A formation energy of −0.55 eV/atom, to within 0.10 eV/atom, is sought among 11 crystals of space group P4mm that contain ruthenium. One candidate at a time is calculated with MACE-MPA-0 in MACE 0.3.16.

Each candidate is listed with its mean atomic mass, which is known beforehand.

```
candidate,mean atomic mass (u)
SrNbRu2Si2,73
BaSrTiRuO6,47
CoPd2RuSi8,50
Al2CuRu,55
AlInCoRu,75
TiNi3Ru3Mo,78
SrCaTiRuO6,37
CoPt2RuSi8,65
NaRu2BiO6,53
CoNi2RuSi8,42
MnNi3Pt3Ru,115
```

For crystals of space group P4mm that contain ruthenium, a higher formation energy has mostly been found together with a higher mean atomic mass in earlier results, and candidates are chosen on this basis.

The first candidate is CoPt2RuSi8, and its formation energy comes out as −0.40 eV/atom.

Too high a value calls for a lower mean atomic mass, and Al2CuRu, with 55 u, is calculated next, yielding −0.50 eV/atom.

This crystal is accordingly taken as the one that was looked for, and no further crystals are examined.